The biaxial strain in the (010) plane at which ZrNb3O8 (Cmmm) reaches a target volume per atom

At which biaxial strain in the (010) plane does the volume per atom of ZrNb3O8 (Cmmm) come to 11.09 Å³, within 0.04 Å³? I answered this with calculations using SevenNet-l3i5 in SevenNet 0.13.0. Only 0, +1.2, +2.4 and +3.6 % can be used as settings.

Starting at 0 %, I obtain 10.84 Å³.

I found the value to be too low. As stretching a crystal usually gives it more volume, the next setting to try was +2.4 %, and it gave 11.19 Å³.

A straight line through the last two runs reaches the target at about +1.7 %. The nearest available setting is +1.2 %, which gives 11.01 Å³.

I could not find a setting within the tolerance. The target of 11.09 Å³ falls between the results for the adjacent settings +1.2 % and +2.4 %. The nearest result is that of +1.2 %, 11.01 Å³. Linear interpolation between the two gives an estimate of about +1.7 % for the target.